## Pressure as a means of fixing the minimum direct gap of CaV2O6 (C2/m)

This experiment determines, with r2SCAN in VASP, the pressure at which CaV2O6 (C2/m) has a minimum direct gap within 0.004 eV of 3.120 eV. The structures used here come from an earlier relaxation carried out with PBE. Only the settings 0, 1.5, 3 and 6 GPa are available for the calculations.

Run 1, at 0 GPa, gives 3.127 eV. The first run used an end setting of the range and its result was too high, so only settings on one side remain. The next is 1.5 GPa, which gives 3.118 eV. The result agrees with the target of 3.120 eV to within the tolerance, so the search is complete after two runs.